10 crystals that contain molybdenum. Looking for a formation energy of −1.44 eV/atom (within 0.09 eV/atom). One calculation per candidate, r2SCAN in VASP. Earlier calculations give the mean nearest-neighbour distance of each candidate. They are listed below.

| candidate | structure | mean nearest-neighbour distance (Å) |
|---|---|---|
| HfGa2MoO8 | Cm | 1.87 |
| IrMo | Pmma | 2.72 |
| BeMoO4 | F-43m | 1.64 |
| Nb2MoCN2 | P-6m2 | 2.20 |
| MoSnO5 | Pmc2_1 | 1.84 |
| ZrMoSiGe | Pmmm | 2.67 |
| Ti2Ru3MoSi3 | Amm2 | 2.48 |
| NbMoSiC | Pmm2 | 2.31 |
| MoTeO6 | P4/mbm | 1.89 |
| AlMo | P3m1 | 2.75 |

For crystals that contain molybdenum, a larger mean nearest-neighbour distance mostly goes with a higher formation energy. That is from earlier results. We use it to pick the next candidate.

HfGa2MoO8 first. Result: −2.48 eV/atom. This is below the target, so a crystal with a larger mean nearest-neighbour distance is next: Nb2MoCN2, with 2.20 Å. It gives −0.79 eV/atom. Over target, so smaller mean nearest-neighbour distance next. Candidate MoTeO6, mean nearest-neighbour distance 1.89 Å. Result: −1.48 eV/atom. This crystal is the one we wanted. Search done after three runs.